Finding the pressure that gives Si3Ge4Sn (Amm2) a chosen density

For Si3Ge4Sn (Amm2), the goal is a density of 4.668 g/cm³, with a tolerance of 0.010 g/cm³. The setting to vary is the pressure, and each run is a PET-MAD-S 1.6 calculation in UPET. The available runs cover 0, 1, 2, 3 and 4 GPa and nothing in between.

At 0 GPa, the first calculation yields 4.431 g/cm³. So far the result is too low, and pressure raises the density. That points the search toward 1 GPa, where the value becomes 4.492 g/cm³. Treating the change between the last two runs as linear, we expect the target near 3.9 GPa. The run at 4 GPa, the nearest available, gives 4.661 g/cm³. With the target reached within the tolerance, no further runs are needed. In total the search took three runs.

Listed below, in order of execution, are the runs that the text has just walked through.

| pressure (GPa) | density (g/cm³) |
|---|---|
| 0 | 4.431 |
| 1 | 4.492 |
| 4 | 4.661 |